Which of these 11 crystals that contain tantalum comes to an elastic constant C11 of 280.66 GPa within 10.00 GPa? Candidates are taken one at a time, with PET-OMat-S calculations in UPET 0.3.1. From earlier work, the volume per atom of each candidate is as follows.

| candidate | structure | volume per atom (Å³) |
|---|---|---|
| Ti4TaN5 | P-6m2 | 10.1 |
| TaB2 | R-3m | 9.8 |
| TiTa4NbC6 | P3m1 | 11.1 |
| Ba2TaRuO6 | Fm-3m | 13.7 |
| TiTa2AlCo8 | P3m1 | 12.3 |
| Ta2NbB2 | P4/mbm | 12.8 |
| TiTaSi | P3_212 | 16.0 |
| TaRh6W | P4/mmm | 14.6 |
| TaP | I4_1md | 15.9 |
| TaCrC2 | P-6 | 10.6 |
| Zr3TaC4 | Pm-3m | 12.5 |

Among crystals that contain tantalum, a larger volume per atom has mostly gone with a lower elastic constant C11 in earlier results. The search uses this as a guide. Starting with TaCrC2: 393.77 GPa. Above target, hence a candidate with a larger volume per atom: Ta2NbB2, with 12.8 Å³, giving 486.71 GPa. Ta2NbB2 went the wrong way, contrary to the rule of thumb. Clearly volume per atom does not settle the matter on its own, and we carry on. Since that is too high, TiTaSi is run next for its larger volume per atom (16.0 Å³). It gives 280.59 GPa. With 280.59 GPa for TiTaSi, the target of 280.66 GPa is met, and the search ends after three runs.